Using r2SCAN+rVV10 in the unnamed code, we calculate the substitution energy of 11 chlorine-doped crystals that contain oxygen one by one until we find a substitution energy of 6.1 eV within 0.2 eV.

Before starting, it helps to collect what earlier calculations tell us about the distance to the site's neighbours of each candidate:

```
candidate  crystal structure                      defect  mean distance to neighbours (Å)
ZnAlNO                Pmc2_1  Cl-doped, cell of 32 atoms                             2.31
TaWO4                P-42_1m  Cl-doped, cell of 24 atoms                             2.41
GeNi2O4               spinel  Cl-doped, cell of 56 atoms                             2.28
TaNbO5                    Pm  Cl-doped, cell of 28 atoms                             2.44
BaSrTi2O6                R3m  Cl-doped, cell of 30 atoms                             2.44
Sr2RuO4               I4/mmm  Cl-doped, cell of 35 atoms                             2.42
Ti3O                   P-31c  Cl-doped, cell of 48 atoms                             2.29
La5Sn3O               I4/mcm  Cl-doped, cell of 36 atoms                             2.74
PbO2                    Pa-3  Cl-doped, cell of 24 atoms                             2.60
LuScAl2O6              P-3m1  Cl-doped, cell of 30 atoms                             2.18
Li3AsO4               Pmn2_1  Cl-doped, cell of 32 atoms                             2.32
```

Previous results for chlorine-doped crystals that contain oxygen indicate that the substitution energy is mostly lower when the distance to the site's neighbours is larger. That helps us choose among the candidates.

The first calculation, for Cl-doped BaSrTi2O6, gives 3.2 eV.

With the value too low, the next choice is Cl-doped LuScAl2O6, which has a smaller distance to the site's neighbours of 2.18 Å and gives 6.0 eV.

We have found the crystal we were looking for, after two runs.